Tuning the work function of W2SiC (P-6m2) by thickness of a film with (11-20) faces

We ask at which thickness of a film with (11-20) faces the work function of W2SiC (P-6m2) reaches 4.510 eV, within 0.008 eV, and answer with PBEsol calculations in GPAW 26.7.0. Runs are available at 5.9, 7.4, 8.9 and 10.4 Å and at no other setting.

At 5.9 Å, the first calculation yields 4.396 eV. The opening run at the edge of the range returns a value below the target. That leaves settings on one side only, and 8.9 Å comes next, with a result of 4.533 eV. The target lies between the results at 5.9 Å and 8.9 Å, so we run at 7.4 Å, between them. It gives 4.514 eV. That meets the target of 4.510 eV within the tolerance, and the search stops after three runs.